The change in volume per atom of Si3Ge3N8 (P-6) should reach -2.4 %, within 0.3 %. The pressure needed for this is found from MACE-MPA-0 calculations in MACE. Calculations are available only at the following settings: 5, 10, 15 and 20 GPa.

Starting at 15 GPa, the value comes out as -6.2 %. The value is too low. With only one run the direction is unknown, so a second run follows at 10 GPa, giving -4.4 %.

Drawing a straight line through the last two results puts the target near 4.4 GPa. At 5 GPa, the nearest setting, the value is -2.3 %. At 5 GPa, the result of -2.3 % meets the target. In all, three runs were made.